The pressure that gives RuGe (P2_13) a chosen lattice parameter a

The task is to find a pressure for RuGe (P2_13). At that pressure, the lattice parameter a should be 4.7990 Å, within 0.0030 Å. Calculations with SCAN in VASP answer this. The settings at which a calculation may be performed are restricted to 0, 2, 4 and 8 GPa.

At 0 GPa, the first run yields 4.8277 Å.

So far the result was too high. It is known that pressure usually shortens the lattice parameters. That pointed to 2 GPa as the next setting. The run gave 4.8133 Å.

A straight line through the last two runs reaches the target at about 4.0 GPa. The nearest available setting is 4 GPa. It gives 4.7987 Å.

The target is met within the tolerance. That ends the search after three runs.

Here are all the runs described above. They are listed in the order they were made.

```
pressure (GPa),a (Å)
0,4.8277
2,4.8133
4,4.7987
```